For Ge3Sn (Pmn2_1), the question was at which share of Ge replaced by B its lattice parameter a would equal 4.071 Å, within 0.020 Å. It was answered with LDA calculations run in GPAW 26.7.0. No runs were possible at settings other than 0, 4.17, 8.33 and 16.67 %.

The search began at 8.33 %, which gave 4.013 Å. The value was below the target. With only one run the direction was unknown, so a second run followed at 0 %, giving 4.126 Å. The straight line through the two latest points met the target at about 4.1 %. At 4.17 %, the nearest available setting, the result was 4.059 Å. This met the target within the tolerance. In all, three runs were made.